## Searching crystals of space group Fmm2 for a given longitudinal speed of sound

Here the goal is a longitudinal speed of sound of 4.956 km/s, to within 0.100 km/s, among 11 crystals of space group Fmm2. I did the calculations one by one with MACE-MPA-0 in MACE. Earlier calculations give the volume per atom of each candidate, listed in the table below.

```
candidate      volume per atom (Å³)
Ta3Si4Ge2                     15.17
W3Si5Ge                       13.77
TaNbV2Ni12                    11.87
W3Si4Ge2                      14.06
Fe3NiB2                        8.97
In2Ag2Te3Se                   33.49
Na4Mg2SeS3                    26.49
CoNi3B2                        8.75
AlGaIn2Sb2As2                 29.63
MnFePt                        13.82
Pd7RhMo                       15.24
```

For crystals of space group Fmm2, earlier results show that those with a larger volume per atom mostly have a lower longitudinal speed of sound, so I used that to guide the choice.

I started with CoNi3B2, which gives 6.888 km/s.

With the value too high, the next candidate is Pd7RhMo, with a larger volume per atom (15.24 Å³). It yields 4.896 km/s.

That matches 4.956 km/s, so this is the crystal I was after, found in two runs.